For CdS (zinc blende), the share of S replaced by Te giving a volume per atom of 27.601 Å³ within 0.500 Å³ is sought through MACE-MPA-0+D3(BJ) calculations in MACE 0.3.16. Runs are available at 0, 25, 50, 75 and 100 % and at no intermediate values.

Starting from 100 %, the result is 35.094 Å³. An initial calculation at the limit of the range gave a value above the target. Only settings in one direction are therefore left, and 50 % follows with 29.774 Å³.

Linear estimation from the last two points suggests about 30 %, so 25 % is run next, yielding 27.490 Å³. Agreement with the target of 27.601 Å³ is within the tolerance, which concludes the search after three runs.